Finding the biaxial strain in the (0001) plane at which HfSnSe2S2 (P-3m1) reaches a target mean nearest-neighbour distance

Using SIESTA at the LDA level, I search for the biaxial strain in the (0001) plane that brings the mean nearest-neighbour distance of HfSnSe2S2 (P-3m1) to 2.609 Å, with a tolerance of 0.001 Å. Calculations were feasible at -1.5, -1, -0.5 and 0 % and at no other setting.

A first calculation at 0 % results in 2.616 Å.

At this point my result was too high. It is known that stretching a crystal usually moves its atoms apart, so the next setting I chose was -0.5 %, and it yielded 2.612 Å.

The last two runs, joined by a straight line, put the target at roughly -0.88 %. At -1 %, the nearest available setting, I find 2.608 Å.

This matches the target of 2.609 Å within the tolerance, so I stopped the search after three runs.